**Search over the pressure for a target lattice parameter a of AuBr (I4_1/amd)**

Calculations with PBE in GPAW were used to establish the pressure at which AuBr (I4_1/amd) attained a lattice parameter a of 6.52 Å, with a tolerance of 0.05 Å. The grid of settings comprised 0, 2, 4 and 6 GPa only.

Starting at 0 GPa, we obtained 7.47 Å. Because pressure usually shortens the lattice parameters, and the result up to that point was too high, 2 GPa was chosen next. It gave 7.02 Å.

A linear estimate from the last two runs placed the target near 4.2 GPa, so the next run was made at 4 GPa, the closest available setting. It gave 6.74 Å. A straight line through the last two runs reached the target at about 5.6 GPa. The nearest available setting was 6 GPa, which gave 6.55 Å. The run at 6 GPa gave 6.55 Å, which met the target of 6.52 Å.